Screening crystals of space group C2/m by their band gap

Here we search 9 crystals of space group C2/m for one with a band gap of 2.3 eV, accepting a deviation of 0.2 eV. The calculations, made one candidate at a time, use PBE+D3(BJ) in Quantum ESPRESSO 7.5. The crystal structures used here had previously been relaxed with PBE. We already know the mean atomic mass of all candidates. It is listed below.

\begin{tabular}{lr}
\hline
candidate & mean atomic mass (u) \\
\hline
Ga4GeO8 & 37 \\
Mg3Zn2O5 & 28 \\
Bi4PIO4 & 106 \\
Ag & 108 \\
Bi4PClO4 & 97 \\
Bi4PBrO4 & 101 \\
Na2CO3 & 18 \\
AgPTe3 & 104 \\
Lu2Si2O7 & 47 \\
\hline
\end{tabular}

To choose among the candidates, we can draw on earlier results for crystals of space group C2/m. In these, crystals with a higher mean atomic mass mostly have a smaller band gap.

1. A first calculation is made for Ga4GeO8. The result is 2.0 eV.
2. Since the value is too low, the next candidate should have a lower mean atomic mass. We take Mg3Zn2O5 (28 u) and find 2.4 eV.

With this result we have found the crystal we were looking for, and no further candidates need to be examined.